Searching crystals that contain aluminium for a target minimum direct gap

The aim is to find, among 11 crystals that contain aluminium, one with a minimum direct gap of 3.6 eV to within 0.1 eV. Each candidate was calculated in turn with PBEsol in VASP.

For each candidate, the mean nearest-neighbour distance from earlier calculations is as follows:

```
candidate	mean nearest-neighbour distance (Å)
LaAlO3 (P2_1/m)	1.910
Al2BN3 (Immm)	1.865
Al5In2N7 (I-4m2)	1.940
Al3InSb2As2 (Pmm2)	2.559
YScAl2In2N6 (P3m1)	2.203
Sr2AlSbO6 (Fm-3m)	2.085
AlInCdTe4 (I-4)	2.689
Al4Ga3As2P5 (R3m)	2.379
Al4SbAs2P (Cm)	2.439
Al3GaInSb5 (Imm2)	2.683
Al3GaSe6 (R3)	2.518
```

Among earlier results for crystals that contain aluminium, those with a larger mean nearest-neighbour distance mostly have a smaller minimum direct gap, which guides the choice here.

The first candidate is AlInCdTe4, with a minimum direct gap of 1.2 eV.

Below the target, hence a smaller mean nearest-neighbour distance: YScAl2In2N6, with 2.203 Å, gives 1.9 eV.

Too low. A smaller mean nearest-neighbour distance should help, so Al2BN3 (1.865 Å) comes next, giving 3.6 eV.

This crystal matches the target of 3.6 eV, and the search stops.